For SrMgSe2 (R-3m), the biaxial strain in the (0001) plane giving a mean nearest-neighbour distance of 2.8343 Å within 0.0020 Å is located by calculations with PBEsol in Quantum ESPRESSO 7.5. Calculations are available only at the following settings: -2.25, -1.5, -0.75 and 0 %.

The first run, at 0 %, gives 2.8557 Å. It is known that stretching a crystal usually moves its atoms apart. As the value was too high, the search moved to -0.75 %, and the result was 2.8456 Å.

Linear estimation from the last two runs places the target near -1.59 %. The closest available setting, -1.5 %, gives 2.8356 Å. This lies within the tolerance of the target value, and the search ends here.